The aim is to find the shear strain between [11-20] and [1-100] at which Mg3Cd3Te5Se (P3m1) has a band gap of 1.00 eV (within 0.01 eV), using PBEsol+D3(BJ) calculations carried out with GPAW 26.7.0. Before these calculations, the structures had been relaxed with PBE. Only the settings 0, +1.5, +3 and +4.5 % were accessible in the calculations.

A value of 1.03 eV is obtained in the first run, at 0 %.

At the outermost setting the value already exceeded the target, which leaves settings on one side only. Of these, +1.5 % is run next, with a result of 1.00 eV.

This lies within the tolerance, so the search ends here.